Searching crystals of space group P2/m for a wanted maximum zone-centre phonon frequency without LO shift

We search 9 crystals of space group P2/m for a maximum zone-centre phonon frequency without LO shift of 344 cm⁻¹, within 10 cm⁻¹, and calculate the maximum zone-centre phonon frequency without LO shift for one candidate at a time with SevenNet-0 in SevenNet. The following table shows the mean nearest-neighbour distance of the candidates, which earlier calculations provide.

\begin{tabular}{lr}
\hline
candidate & mean nearest-neighbour distance (Å) \\
\hline
ZrHf2NbN4 & 2.248 \\
Al5Co2Ru3 & 2.517 \\
Cu5Pt3 & 2.612 \\
Ge6SeS5 & 2.596 \\
ZrHfNb2N4 & 2.235 \\
Nb3VO8 & 1.992 \\
Li2VGaO4 & 2.064 \\
MnMo3N4 & 2.154 \\
TiRe7 & 2.668 \\
\hline
\end{tabular}

The choice follows a trend from earlier results. In crystals of space group P2/m, the maximum zone-centre phonon frequency without LO shift is mostly lower when the mean nearest-neighbour distance is larger.

1. Our first calculation treats Nb3VO8 and gives a maximum zone-centre phonon frequency without LO shift of 659 cm⁻¹.
2. With the result above the target, we turn to a larger mean nearest-neighbour distance. The candidate Al5Co2Ru3 has a mean nearest-neighbour distance of 2.517 Å and gives 339 cm⁻¹.

That is close enough to 344 cm⁻¹, and the search ends with this crystal.